Which of the films that contain oxygen comes closest to the wanted ionisation energy

Which of 13 films that contain oxygen has an ionisation energy of 5.341 eV, within 0.200 eV? The ionisation energy is calculated with PBEsol in VASP 6.6.1, one candidate at a time. The mean nearest-neighbour distance of each candidate is known from earlier calculations and is listed below.

```
candidate,crystal structure,film,mean nearest-neighbour distance (Å)
AlInCdO4(11-20),R3m,5.0 Å,1.942
Li2GeO3(110),Cmc2_1,4.8 Å,1.772
Mg2ZnO3(001),Immm,9.0 Å,2.035
TiGe2O6(001),C2,11.6 Å,1.744
La2LuYO6(11-20),P3m1,5.6 Å,2.179
Mg4ZnO5(110),I4/m,14.2 Å,2.042
SiCO4(110),C222_1,13.3 Å,1.397
CdSnO3(0001),R-3,5.0 Å,2.084
AlGaIn2O6(11-20),R-3,5.3 Å,1.911
BaSnO2(010),P2_1/c,16.4 Å,2.215
Ba2TaBiO6(010),C2/m,6.0 Å,2.107
MgZn2SnO4(010),–,"11 Å, Sn at the surface",1.972
Y2O3(001),P-42_1c,11.7 Å,2.103
```

Among films that contain oxygen, a larger mean nearest-neighbour distance has mostly gone with a lower ionisation energy in earlier results. The choice of candidates follows this.

The search starts with TiGe2O6(001), which gives 8.350 eV. The value lies above the target. Next comes La2LuYO6(11-20), which has a larger mean nearest-neighbour distance, namely 2.179 Å, and gives 3.851 eV. Joining the last two results by a straight line gives a mean nearest-neighbour distance of about 2.035 Å for the target. Mg2ZnO3(001), whose mean nearest-neighbour distance is 2.035 Å, is the nearest remaining choice and gives 4.356 eV. A linear estimate places the target at a mean nearest-neighbour distance of about 1.754 Å. Among those not yet calculated, Li2GeO3(110) comes closest with 1.772 Å. It yields 5.945 eV. By a linear estimate from the last two results, the target corresponds to a mean nearest-neighbour distance near 1.872 Å. AlGaIn2O6(11-20), with 1.911 Å, is the closest remaining candidate and gives 6.380 eV. The rule of thumb fails for AlGaIn2O6(11-20), whose result moved away from the target. The mean nearest-neighbour distance is therefore only a partial guide, and the search continues. To bring the value down, a candidate with a larger mean nearest-neighbour distance is taken: MgZn2SnO4(010), at 1.972 Å. The result is 5.454 eV. The search is complete. This crystal is the one that was looked for.